The question addressed here is what pressure gives InAgO2 (R-3m) a band gap of 1.63 eV, within 0.01 eV. It is answered by a sequence of HSE06@PBE calculations in GPAW. The crystal structures had been relaxed with PBEsol before these calculations were performed. Calculations are available only at the following settings: 0, 4, 8 and 16 GPa.

At 0 GPa, the initial calculation yields 1.56 eV. At the extreme setting used first, the value was too low. This leaves only the settings on one side to be tried. The run at 4 GPa gives 1.62 eV. The deviation from the target is within the tolerance, and the search stops here.